Screening of crystals of space group P4/mmm that contain oxygen by maximum zone-centre phonon frequency without LO shift

Among 15 crystals of space group P4/mmm that contain oxygen, a crystal with a maximum zone-centre phonon frequency without LO shift within 20.0 cm⁻¹ of 610.1 cm⁻¹ is sought. Each candidate is calculated in turn with SevenNet-l3i5, using SevenNet. The table below lists the bulk modulus of each candidate from earlier calculations.

| candidate | bulk modulus (GPa) |
|---|---|
| WMoO6 | 205.5 |
| Ca6SiSnO2 | 61.3 |
| Ba2HfNbO6 | 160.3 |
| Ba2CdHgO4 | 50.4 |
| CsZr2BiO6 | 144.9 |
| BaSrRu2O6 | 161.1 |
| Ba2GePbO6 | 109.1 |
| TiPbSeO2 | 101.1 |
| Ba3Zr2HfO9 | 151.5 |
| NaNb4O5F | 147.7 |
| La3Al2RuO9 | 187.4 |
| NaAuO | 52.9 |
| Sr2CaSn3O9 | 145.3 |
| LaAl2BiO6 | 205.3 |
| KLaHf2O6 | 165.6 |

Earlier results for crystals of space group P4/mmm that contain oxygen show that those with a higher bulk modulus mostly have a higher maximum zone-centre phonon frequency without LO shift. This trend guides the choice of candidates.

A first calculation for Sr2CaSn3O9 gives 751.1 cm⁻¹. Above the target, the search moves to a lower bulk modulus and takes TiPbSeO2 (101.1 GPa). This gives 352.7 cm⁻¹. From a straight line through the two latest results, the target corresponds to a bulk modulus of roughly 129.7 GPa. Among the remaining crystals, CsZr2BiO6 (144.9 GPa) is closest. Its result is 728.9 cm⁻¹. The result exceeds the target. The next candidate therefore has a lower bulk modulus: Ba2GePbO6 (109.1 GPa), which gives 607.5 cm⁻¹. With a result inside the tolerance, this is the crystal sought, found after four runs.